Which of 9 crystals of three elements has a band gap of 3.74 eV, to within 0.20 eV? To find out, the band gap is calculated for one candidate at a time with vdW-DF-cx in VASP 6.6.1. The crystal structures had already been relaxed with PBEsol before these calculations were made. The candidates and their known values of mean atomic mass are these:

```
candidate        mean atomic mass (u)
GeSn3O8 (P-4m2)                  46.4
Si3GeSn2 (Imm2)                  65.7
Ta3Co2Mo (Fmm2)                 126.1
RbGaH4 (I-4m2)                   26.5
HfGeO4 (P4/nbm)                  52.5
Rb2Ni3S4 (Fmmm)                  52.8
ScNbMo2 (P2/m)                   82.4
Ti3GeO4 (Imm2)                   35.0
TaNb6N7 (R-3)                    59.7
```

Earlier results for crystals of three elements show that those with a higher mean atomic mass mostly have a smaller band gap, which helps to guide the choice.

First up is ScNbMo2: its band gap comes out at 0.00 eV. To bring the value up, the next choice has a lower mean atomic mass: RbGaH4, at 26.5 u, giving 3.87 eV. That settles it: this is the crystal that meets the target of 3.74 eV.